At what share of Sb replaced by As does the volume per atom of AlGa4Sb5 (Imm2) reach 26.4 Å³, to within 0.3 Å³? We answer this with calculations using r2SCAN in GPAW. We can carry out runs at 0, 40, 60, 80 and 100 % and at no other settings.

The first run, at 60 %, gives 25.1 Å³. We are below the target, and one run cannot show the way. A second run, at 0 %, gives 28.8 Å³. A straight line through the last two runs reaches the target at about 39 %. The nearest setting available is 40 %, which gives 26.3 Å³. That is close enough to the target of 26.4 Å³, so we stop.